**The density of crystals that contain arsenic and selection of a candidate with the target value**

A crystal with a density of 4.3 g/cm³, within 0.1 g/cm³, was searched for among 14 crystals that contain arsenic. To this end, the density was computed with VASP, using PBEsol, for one candidate at a time.

The following table gives the known mean atomic mass for each candidate.

| candidate | structure | mean atomic mass (u) |
|---|---|---|
| ScAlAsP | Pmn2_1 | 44 |
| CaHfAs2 | R-3m | 92 |
| Ca3BiAs | Pm-3m | 81 |
| Ga6SbAs5 | P3m1 | 76 |
| In4Sb2AsP | Cm | 101 |
| Ga2InAsP2 | Imm2 | 65 |
| LaAs | P6_3/mmc | 107 |
| NaAsSe2 | Cm | 64 |
| AlGa2As3 | Imm2 | 65 |
| Al2SbAs | P4/mmm | 63 |
| TaNbAs4 | P2/c | 96 |
| Ga3InAs4 | P3m1 | 78 |
| AlBAs2 | P-4m2 | 47 |
| ZnCdSnPbAs4 | I-4 | 100 |

For crystals that contain arsenic, earlier results indicate that the density is mostly higher when the mean atomic mass is higher. This relation was applied in selecting the candidates. For Ga3InAs4, the first candidate, the density was calculated as 5.4 g/cm³. Since the value exceeded the target, Al2SbAs, with a lower mean atomic mass of 63 u, was calculated next, yielding 5.0 g/cm³. As the value was too high, AlBAs2 was taken next because of its lower mean atomic mass of 47 u. A value of 4.3 g/cm³ was obtained. With this value, the crystal sought was found, and no further candidates were examined.